## On the dependence of the uniaxial stress of VO2 (rutile) on strain along [100] under uniaxial stress

This section determines the strain along [100] under uniaxial stress at which VO2 (rutile) attains a uniaxial stress of 2.51 GPa, within 0.30 GPa, using PBEsol calculations carried out in Quantum ESPRESSO 7.5. Calculations are available at -2, -1, +1 and +2 % and at no other settings.

At +2 %, the starting point, the result is 3.13 GPa. So far the result is too high. It is known that more stretching needs more tensile stress, and this points the search toward +1 %. The value there is 1.49 GPa. Both +1 % and +2 %, adjacent in the list of settings, give results on opposite sides of the target of 2.51 GPa, and neither is close enough. The nearer is +2 %, with 3.13 GPa. Interpolating linearly between them gives about +1.6 %.